I looked for a crystal among 12 crystals that contain tin with a minimum direct gap of 3.38 eV, within 0.10 eV, calculating the minimum direct gap for one candidate at a time with r2SCAN in the unnamed plane-wave code. The structures used here are those obtained from an earlier relaxation with PBE.

I used the already known mean atomic masses of the candidates, collected in the following table.

```
candidate,mean atomic mass (u)
ZrSnS4 (Imma),56.4
HfSn3O8 (C2/m),55.2
SnO2 (P4_2/nmc),50.2
SrSn2PbO6 (P4mm),62.8
ZnSnO3 (C2/m),46.4
TiSnO4 (P2_1),38.4
Si3SnO8 (Pmm2),27.6
SnC (R3m),65.4
ZrSnO4 (P2_1),45.7
Mg2Zn3SnSe3S3 (P31m),58.0
Zr2PtSnS8 (C2/m),62.7
Ti2SnPbO6 (P4/mmm),51.8
```

To choose among the candidates, I relied on earlier results for crystals that contain tin: in these, the minimum direct gap is mostly smaller where the mean atomic mass is higher.

The first candidate is ZrSnS4, whose minimum direct gap comes out as 0.63 eV. Since the result falls short of the target, the next candidate has a lower mean atomic mass. I took Si3SnO8 (27.6 u) and obtained 3.87 eV. Because this is too high, I picked TiSnO4 next, with a higher mean atomic mass (38.4 u). The calculation yields 3.31 eV. With this result, the crystal meets the target value 3.38 eV, and no further candidates were needed.